There are 15 candidates, all of them crystals that contain ruthenium. We want one with a density of states near the Fermi level of 0.58 states/eV per atom, accurate to 0.03 states/eV per atom. The calculations use r2SCAN, run in Quantum ESPRESSO. The geometries used here come from an earlier relaxation with PBE. For all candidates, the mean atomic mass is known in advance. The values are as follows.

| candidate | mean atomic mass (u) |
|---|---|
| RuSi (NiAs type) | 64.6 |
| TaRu (P4/mmm) | 141.0 |
| CoRu (CsCl type) | 80.0 |
| ScRu (CsCl type) | 73.0 |
| Sc2Cu3Ru3C2 (P-4m2) | 60.8 |
| Co3RuSi4 (R3) | 48.8 |
| TiNb3Ru4 (P4/mmm) | 91.4 |
| ZrRu2W (P4/mmm) | 119.3 |
| CoRu (P-3m1) | 80.0 |
| NiPdPtRu3 (Pmm2) | 110.6 |
| CoRu (R-3m) | 80.0 |
| CoNiRuSi6 (Imm2) | 43.0 |
| Ba2TaRuO6 (Fm-3m) | 65.3 |
| ScRuP (P-62m) | 59.0 |
| ZrRu2Mo (P4/mmm) | 97.3 |

Among crystals that contain ruthenium, a higher mean atomic mass mostly goes with a higher density of states near the Fermi level. This is known from earlier results. It helps us choose the next candidate.

1. Step 1: calculate NiPdPtRu3. The result is 1.41 states/eV per atom.
2. The result exceeds the target. The next candidate should have a lower mean atomic mass. We take Co3RuSi4, whose mean atomic mass is 48.8 u, and obtain 0.46 states/eV per atom.
3. A linear estimate from the last two results suggests a mean atomic mass of about 56.6 u. Among those left, ScRuP is nearest, at 59.0 u. Its result is 0.30 states/eV per atom.
4. For ScRuP, the value went the wrong way. So the mean atomic mass does not fully determine the outcome. The search goes on. We are below the target. We therefore move to a higher mean atomic mass. The candidate CoRu (CsCl type) has 80.0 u and gives 0.58 states/eV per atom.

That is close enough to 0.58 states/eV per atom. This crystal is our answer.